**Search over share of Nb replaced by Mn for a target density of states near the Fermi level of Nb (bcc)**

Which share of Nb replaced by Mn gives Nb (bcc) a density of states near the Fermi level of 1.14 states/eV per atom, within 0.01 states/eV per atom? Runs with LDA in Quantum ESPRESSO 7.5 settle it. Only 0, 3.12, 6.25 and 12.5 % are available as settings for the runs.

At 12.5 %, the first result is 1.10 states/eV per atom. An extreme setting was tried first. Its result falls short of the target, which leaves settings on one side only. Next: 6.25 %, with 1.14 states/eV per atom. The result is close enough to 1.14 states/eV per atom, and the search ends here.